Here is our question. At which biaxial strain in the (001) plane does the mean nearest-neighbour distance of Mg4ReN4 (P-43m) reach 2.077 Å, within 0.002 Å? We answer it with MACE-MPA-0 calculations in MACE 0.3.16. Only the following settings can be chosen for a run: -3, -1.5, 0, +1.5 and +3 %.

At 0 %, the first calculation yields 2.067 Å.

The current value is too low. Here the physics helps, since stretching a crystal usually moves its atoms apart. The next setting is therefore +3 %. It gives 2.087 Å.

A straight line through the two latest points crosses the target at roughly +1.5 %. So we go to +1.5 %, the nearest setting. This gives 2.077 Å.

This value lies within the tolerance. The search ends after three runs.